Target: volume per atom of TiS (NiAs type) equal to 14.07 Å³ within 0.02 Å³, varying biaxial strain in the (10-10) plane. Method HSE06, code unnamed. Only -2.4, -1.6, -0.8 and 0 % can be run, and nothing in between.

Starting at 0 % gives 14.41 Å³. Current result: too high. Stretching a crystal usually gives it more volume, so the correction points one way, and -1.6 % is the next run. It gives 14.20 Å³. A straight-line estimate through the last two runs gives about -2.59 %. Running the nearest setting, -2.4 %, yields 14.06 Å³. The target was 14.07 Å³, and this result is within the tolerance, which ends the search.